### Searching among films that contain selenium for a crystal with a prescribed minimum direct gap

The task is to identify, among 10 films that contain selenium, a crystal whose minimum direct gap equals 1.1 eV within 0.1 eV. Calculations are performed with PBE in VASP for one candidate at a time.

Earlier calculations provide the mean nearest-neighbour distance for every candidate, and these values are collected in the table below.

```
candidate           crystal structure                     film  mean nearest-neighbour distance (Å)
Cd3Hg2Te4Se(100)                I-4m2                    4.6 Å                                2.741
Zn2Hg3Te4Se(010)                   Cm                    9.0 Å                                2.642
Cs3Na6B3Se2O7(100)                  –   9 Å, Se at the surface                                1.991
Pb2TeSe(11-20)                   R-3m                    9.0 Å                                2.939
SnPbTeSe(11-20)                   R3m                    4.5 Å                                2.850
AlAgSeS(010)                       Cc                    8.3 Å                                2.369
Ca3Se2S(11-20)                  P-6m2                    6.1 Å                                2.769
Si2SeC2O7(010)                      –   8 Å, Se at the surface                                1.472
BeSe(11-20)                         –  11 Å, Se at the surface                                2.195
Zn5TeSeS3(100)                   Imm2                    6.0 Å                                2.362
```

For films that contain selenium, earlier results indicate that a larger mean nearest-neighbour distance mostly comes with a smaller minimum direct gap, so the next candidate is picked accordingly. We begin with Cs3Na6B3Se2O7(100), and the calculation gives 1.8 eV. To bring the value down toward the target, a crystal with a larger mean nearest-neighbour distance is chosen next: AlAgSeS(010), at 2.369 Å, which gives 1.9 eV. Against the expectation, the value for AlAgSeS(010) lies further from the target, which shows that the mean nearest-neighbour distance does not determine the outcome by itself. We proceed with the search. Because the last result is too high, we move to SnPbTeSe(11-20), whose mean nearest-neighbour distance of 2.850 Å is larger. The calculation yields 1.3 eV. This is too high, so the next candidate should have a larger mean nearest-neighbour distance. We choose Pb2TeSe(11-20), whose mean nearest-neighbour distance is 2.939 Å, and obtain 1.1 eV. With this value inside the tolerance, the crystal sought has been found, and the search ends after four runs.